# Finding the biaxial strain in the (001) plane at which ZrHfGe2O8 (P422) reaches a target strain normal to the plane

At which biaxial strain in the (001) plane does the strain normal to the plane of ZrHfGe2O8 (P422) come to -0.6 %, within 0.2 %? This was determined from PBEsol calculations in VASP. Only the settings -2.4, -1.2, +1.2 and +2.4 % are accessible in the present set of runs.

Our initial setting of -1.2 % gives 0.7 %. At this stage the result was too high. It is known that a crystal that is stretched in a plane usually gets thinner across it, so +2.4 % was chosen next, giving -1.5 %. Linear estimation from the last two results places the target near +0.9 %, so we ran +1.2 %, which yields -0.7 %. This meets the target: at +1.2 %, the value is -0.7 %, after three runs in total.

All calculations from this search appear in the following table, in the order in which they were run.

| strain (%) | normal strain (%) |
|---|---|
| -1.2 | 0.7 |
| 2.4 | -1.5 |
| 1.2 | -0.7 |